Screening crystals of space group P6_3/mmc for a target net spin moment per atom

Here is how I searched 13 crystals of space group P6_3/mmc for a net spin moment per atom of 1.82 μB, within 0.09 μB. The runs used PBE+U in VASP 6.6.1, one candidate at a time. The table lists the volume per atom of every candidate. These values come from earlier calculations.

```
candidate    volume per atom (Å³)
AlInNi2O5                   11.49
Eu3Pd7BC                    17.71
CaEu2Al3Si3                 23.33
Eu2OsRe3                    19.23
GdZrPt6                     17.25
Ba3Fe2MoO9                  13.78
Rb3Mg2NiF9                  14.65
Cs3MnCo2F9                  16.88
Cs3Fe2CoF9                  16.76
Gd3Pd7BC                    16.79
Gd3Y2Zn2                    27.81
Rb2KMn3F9                   16.50
CsK2Co2F9                   16.94
```

I chose by volume per atom. In earlier results for crystals of space group P6_3/mmc, crystals with a larger volume per atom mostly have a larger net spin moment per atom.

First up was Ba3Fe2MoO9. The result was 0.00 μB.

That falls short. A crystal with a larger volume per atom should help, so I ran Eu2OsRe3, whose volume per atom is 19.23 Å³. It gave 2.32 μB.

A straight line through the last two results puts the target at a volume per atom of about 18.06 Å³. Of those left, Eu3Pd7BC comes nearest, at 17.71 Å³. It gave 1.77 μB.

This one fits, so I stopped here.